The task is to find the biaxial strain in the (110) plane at which NiSi2 (fluorite) has a volume per atom of 12.55 Å³, to within 0.01 Å³. The calculations use LDA in VASP. The choice of settings is limited to -2.4, -1.6, -0.8 and 0 %.

The search begins at 0 %, with a result of 12.84 Å³. The value so far is too high. Since stretching a crystal usually gives it more volume, the next run uses −0.8 %. It gives 12.73 Å³. The last two runs define a line that meets the target near −2.11 %. Running at −2.4 %, the nearest setting, gives 12.55 Å³. This meets the target of 12.55 Å³ within the tolerance, and the search stops.